### Search among crystals that contain molybdenum for a chosen minimum direct gap

Among 11 crystals that contain molybdenum, which has a minimum direct gap of 1.391 eV, within 0.020 eV? To find out, we calculated the minimum direct gap of one candidate at a time with r2SCAN+D3(BJ) in GPAW. Earlier calculations give the formation energy of every candidate. These values are collected in the table below.

```
candidate        formation energy (eV/atom)
W2Mo2TeSe7 (Pm)                       −0.63
MoTeSe (C2/m)                         −0.53
Mo4Se7S (P3m1)                        −0.80
W3MoTe2S6 (Pm)                        −0.78
WMoTeS3 (Cm)                          −0.82
WMoSe4 (P-3m1)                        −0.70
Mo4Te6SeS (Pm)                        −0.44
Mo2TeSe2S (Pm)                        −0.71
WMo3Se2S6 (Pm)                        −0.97
WMoSe3S (P3m1)                        −0.77
MoSeS (P6_3mc)                        −0.91
```

Earlier results for crystals that contain molybdenum show that those with a higher formation energy mostly have a smaller minimum direct gap. We use this to guide the choice of candidates. The search begins with Mo2TeSe2S. Its minimum direct gap is 1.079 eV. The result falls short of the target, which points to a crystal with a lower formation energy. For MoSeS, with −0.91 eV/atom, the value is 1.617 eV. A linear estimate from the last two results places the target near a formation energy of −0.83 eV/atom. The closest remaining candidate is WMoTeS3, at −0.82 eV/atom, which gives 1.383 eV. The search is complete: this is the crystal being looked for.